For ZrSi2 (Cmcm), we seek the share of Si replaced by Ge that yields a mean nearest-neighbour distance of 2.6285 Å to within 0.0050 Å, by means of PBEsol calculations in GPAW. Runs are available exclusively at 0, 12.5, 62.5, 87.5 and 100 %, and no intermediate settings were examined.

Starting at 87.5 %, we obtain 2.6623 Å.
The value is too high. Since one run alone does not show which way to proceed, a further run is made at 12.5 %, which yields 2.5780 Å.
A linear estimate from the two latest runs gives approximately 57 %. Running at the nearest available setting, 62.5 %, yields 2.6305 Å.
The target is reproduced within the tolerance, and the search terminates at this point.